How the biaxial strain in the (100) plane can be chosen to give Cu2As2O7 (C2) a set volume per atom

Our aim is to find the biaxial strain in the (100) plane at which Cu2As2O7 (C2) has a volume per atom of 13.290 Å³, within 0.040 Å³. To this end we carry out a series of PBE calculations in the unnamed code. The calculations, however, can be carried out only at -2, -1, 0, +1 and +2 %, so any answer has to come from among these settings.

The search opens with a run at −1 %, which gives 13.088 Å³. To correct a value that is too low, we use the fact that stretching a crystal usually gives it more volume. It points to 0 % as the next setting, for which we find 13.268 Å³. That falls within the tolerance, so no further runs are needed, and the search is complete after two runs.